Adjusting the pressure to reach a target band gap in AlGaIn2P4 (R3m)

The question was at which pressure the band gap of AlGaIn2P4 (R3m) comes to 1.918 eV, within 0.007 eV. I answered it by calculations with r2SCANh in VASP. The structures were not relaxed in these calculations but had been relaxed with r2SCAN before. As it stands, we can compute results at 0, 1, 2 and 3 GPa and at no other settings.

The first run, at 0 GPa, gave 1.772 eV.

1 GPa was tried next, because the first run, made at the end of the range of settings, gave a value that was too low and left candidates on one side only. It gave 1.825 eV.

A linear estimate based on the last two runs gives about 2.8 GPa, so I took the nearest available setting, 3 GPa. It gave 1.914 eV.

With this result the target is met within the tolerance, after three runs.

The following table summarises each run in turn, from first to last.

```
pressure (GPa)  band gap (eV)
0                       1.772
1                       1.825
3                       1.914
```